## Screening of crystals with the wurtzite structure for band gap

The objective is to find, among 9 crystals with the wurtzite structure, a crystal whose band gap is 1.02 eV within 0.20 eV. Each candidate is calculated separately with PBE in GPAW. The calculations were performed on structures that had been relaxed beforehand with LDA. For all candidates, the mean atomic mass is available in advance, as given in the following table.

| candidate | mean atomic mass (u) |
|---|---|
| GaSb | 95.74 |
| GaN | 41.87 |
| AlP | 28.98 |
| BN | 12.41 |
| BiSb | 165.37 |
| TaN | 97.48 |
| CdSe | 95.69 |
| AlN | 20.49 |
| AlAs | 50.95 |

Previous results for crystals with the wurtzite structure suggest that a higher mean atomic mass is mostly accompanied by a smaller band gap. The next candidate is chosen on this basis. A first calculation, for TaN, gives 0.00 eV. Since the result falls short of the target, the next candidate should have a lower mean atomic mass. This is AlAs (50.95 u), which gives 1.73 eV. The result lies above the target, so CdSe is taken next because of its higher mean atomic mass of 95.69 u. It gives 0.73 eV. Outcome: the target of 1.02 eV was not reached. Taken together with the guiding rule, the results so far place the wanted mean atomic mass between 50.95 u and 95.69 u. No candidate not yet tried has a value in that interval, and the search has accordingly been stopped. The closest value obtained was 0.73 eV, for CdSe.